## CuPt (P4/mmm): pressure required for a target volume per atom

At what pressure does the volume per atom of CuPt (P4/mmm) come to 13.148 Å³, within 0.030 Å³? This is settled by calculations with WC in Quantum ESPRESSO. Calculations are available only at 0, 3, 6, 9 and 12 GPa.

Starting at 0 GPa, the result is 13.302 Å³. The value so far is too high. Since pressure lowers the volume per atom, the next setting is 6 GPa, which gives 12.977 Å³. A linear estimate from the last two runs puts the target near 2.8 GPa. The closest setting available is 3 GPa, which gives 13.133 Å³. This is close enough to the target, and three runs suffice.